At which biaxial strain in the (001) plane does the density of Li3Co4O4F3 (I4/mmm) reach 4.81 g/cm³, within 0.01 g/cm³? This section answers the question with PET-OMat-S calculations in UPET. Calculations are available only at -2, -1, 0, +1 and +2 %.

The initial run is made at +1 % and gives 4.70 g/cm³.

So far the value is too low. It is known that stretching a crystal usually lowers its density. The next run accordingly used -1 % and obtained 4.82 g/cm³. This meets the target 4.81 g/cm³ within the tolerance, and no further run is needed.